Picking out one of the crystals of space group I-42m by its maximum zone-centre phonon frequency without LO shift

The task here is to pick out, from 14 crystals of space group I-42m, one with a maximum zone-centre phonon frequency without LO shift of 294.5 cm⁻¹ to within 9.0 cm⁻¹. The maximum zone-centre phonon frequency without LO shift is calculated one crystal after another, using PBEsol in the unnamed code.

For each candidate, the mean nearest-neighbour distance from earlier calculations is as follows.

```json
[
  {"candidate": "AlAgHg2S4", "mean nearest-neighbour distance (Å)": 2.368},
  {"candidate": "Cu3SbS4", "mean nearest-neighbour distance (Å)": 2.286},
  {"candidate": "ZnAl2Se4", "mean nearest-neighbour distance (Å)": 2.417},
  {"candidate": "HfZnCu2S4", "mean nearest-neighbour distance (Å)": 2.300},
  {"candidate": "NaMg2AlTe4", "mean nearest-neighbour distance (Å)": 2.711},
  {"candidate": "TlCd2AgSe4", "mean nearest-neighbour distance (Å)": 2.619},
  {"candidate": "Mg2GaAgS4", "mean nearest-neighbour distance (Å)": 2.352},
  {"candidate": "Cu3AsS4", "mean nearest-neighbour distance (Å)": 2.253},
  {"candidate": "CdCu2GeTe4", "mean nearest-neighbour distance (Å)": 2.587},
  {"candidate": "CdAu2SnTe4", "mean nearest-neighbour distance (Å)": 2.733},
  {"candidate": "TiCdCu2S4", "mean nearest-neighbour distance (Å)": 2.306},
  {"candidate": "Mg2ZnCdSe4", "mean nearest-neighbour distance (Å)": 2.501},
  {"candidate": "Tl2HgSiTe4", "mean nearest-neighbour distance (Å)": 2.809},
  {"candidate": "MgCu2SiS4", "mean nearest-neighbour distance (Å)": 2.217}
]
```

Past results on crystals of space group I-42m point one way. A larger mean nearest-neighbour distance usually comes with a lower maximum zone-centre phonon frequency without LO shift, and that helps decide what to try.

Starting with Cu3AsS4, the calculated maximum zone-centre phonon frequency without LO shift is 329.1 cm⁻¹. The result is above the target, so the next candidate should have a larger mean nearest-neighbour distance. TiCdCu2S4 has 2.306 Å and comes out at 412.9 cm⁻¹. With TiCdCu2S4, the result moved off target despite its mean nearest-neighbour distance. The search goes on. Since the result exceeds the target, the next candidate is CdCu2GeTe4, with a larger mean nearest-neighbour distance of 2.587 Å. Its result is 220.3 cm⁻¹. A straight line through the last two results puts the target at a mean nearest-neighbour distance of about 2.479 Å. Among the remaining candidates, Mg2ZnCdSe4 comes nearest, at 2.501 Å. It gives 289.1 cm⁻¹. So this crystal is the one, and no further candidates need checking.